Of 13 crystals that contain aluminium, one is sought whose band gap comes to 0.544 eV, within 0.050 eV. Each candidate is calculated in turn with PBE+D3(BJ) in GPAW.

The table gives the formation energy of the candidates, known from earlier calculations.

| candidate | structure | formation energy (eV/atom) |
|---|---|---|
| Al2AsPSe4S4 | P2 | -0.43 |
| AlB3P4 | P-6m2 | 0.45 |
| LaAlTe3 | P3m1 | -0.83 |
| HfZnAl2O6 | P-3m1 | -2.62 |
| AlCuSeO | Pmm2 | -0.70 |
| Al3B3As2N4 | P3m1 | -0.05 |
| AlAuSeS | Pmm2 | -0.30 |
| Al6Ga2Te2Se3S3 | P3m1 | -0.58 |
| Al4SeS3 | P-3m1 | -0.85 |
| Al4As2PN | Pmm2 | 0.09 |
| Al3Ga3Sb3AsP2 | P31m | -0.23 |
| Al4TeSe2S | P3 | -0.62 |
| Al2Ga3As2P3 | Cm | -0.41 |

For crystals that contain aluminium, earlier results link a higher formation energy to a smaller band gap in most cases. The choice of the next candidate follows this trend. The calculation for AlCuSeO comes first and yields 0.000 eV. The value is too low. With a lower formation energy of -0.85 eV/atom, Al4SeS3 is next and gives 1.253 eV. The value is too high. With a higher formation energy of -0.83 eV/atom, LaAlTe3 is next and gives 0.532 eV. The result lies within the tolerance, so this crystal is the one sought. The search took three runs.